The strain along [110] under uniaxial stress at which the volume per atom of AlIn3P4 (P-43m) reaches 25.065 Å³, within 0.020 Å³, is determined from PET-OMat-S calculations performed with UPET. Only the settings -1, 0, +1 and +2 % were accessible to the calculations.

An initial run at 0 % yields 24.856 Å³. +1 % was tried next, because the value so far was too low and stretching a crystal usually gives it more volume. It gave 24.968 Å³. A linear estimate from the last two runs places the target near +1.9 %, so the closest available setting, +2 %, is used next and yields 25.078 Å³. The result falls within the tolerance, and the search was terminated at this point.